The aim was to find the biaxial strain in its plane at which the electron affinity of MoSeS (single layer) reached 4.397 eV, within 0.030 eV. Calculations with rSCAN in VASP were used to answer this. Runs were possible only at the following settings: -2, -1, 0, +1 and +2 %.

The search began at 0 %, which gave 4.259 eV. As the value fell short of the target and one run could not show the direction, a second run was made at +1 %. It returned 4.408 eV. The tolerance was met at this point, and the search ended.